Which biaxial strain in the (001) plane gives TiCoSb (half-Heusler) a density of 7.82 g/cm³, within 0.02 g/cm³? Each run is a WC calculation in GPAW 26.7.0. Runs are limited to -1.2, 0, +1.2 and +2.4 %.

At 0 % the calculation gives 7.68 g/cm³. The last result is too low, and stretching a crystal usually lowers its density. The next run therefore uses −1.2 % and gives 7.81 g/cm³. That is near enough to 7.82 g/cm³, so the search ends after two runs.